# Finding the strain along [001] under uniaxial stress at which CaF2 (fluorite) reaches a target volume per atom

Calculations with PBE in CP2K are used to determine the strain along [001] under uniaxial stress at which the volume per atom of CaF2 (fluorite) equals 14.205 Å³, within a tolerance of 0.008 Å³. Calculations can be carried out only at the following settings: -1, -0.5, 0, +0.5 and +1 %.

The first run, at +0.5 %, gives 14.252 Å³.
Because the current value is too high and stretching a crystal usually gives it more volume, the setting is moved accordingly. The run at -0.5 % gives 14.169 Å³.
From the last two runs, a linear estimate gives about -0.07 %. The next run is made at 0 %, the setting closest to it, with the result 14.210 Å³.
The result falls within the tolerance, and the search stops after three runs.

A complete list of the runs, given in the order in which they were performed, appears in the table below.

| strain (%) | volume per atom (Å³) |
|---|---|
| 0.5 | 14.252 |
| -0.5 | 14.169 |
| 0 | 14.210 |